The aim is to find the pressure giving Al3SbAsP (P3m1) a volume per atom of 22.3 Å³, accurate to 0.1 Å³. Each run is a PBE calculation in GPAW. The runs are restricted to 0, 2, 4, 6 and 8 GPa. No other settings can be used.

The search begins with a run at 0 GPa, giving 24.7 Å³. So far the result is too high, and we know that pressure lowers the volume per atom. That points to 2 GPa as the next setting. It gives 24.0 Å³. The linear estimate based on the last two results is about 6.9 GPa, so the next run is at 6 GPa, the nearest available setting. It gives 22.8 Å³. A linear estimate from the last two runs gives about 7.7 GPa. The nearest setting we can use is 8 GPa, and it yields 22.3 Å³. That is close enough to the target of 22.3 Å³, and the search stops after four runs.